For Zr3TiO8 (I4/mmm), the pressure is sought at which its mean nearest-neighbour distance comes to 2.126 Å, within 0.001 Å, by means of PET-MAD-S 1.6+D3(BJ) calculations performed with UPET 0.3.1. Calculations are available only at 0, 2, 4 and 6 GPa, so the answer can be given only in terms of these settings.

Starting at 0 GPa, the first run returns 2.138 Å. The value obtained so far is too high, and since pressure usually brings the atoms closer together, the next run was placed at 4 GPa, which gave 2.126 Å. This falls within the tolerance around the target of 2.126 Å, so the search closes after two runs.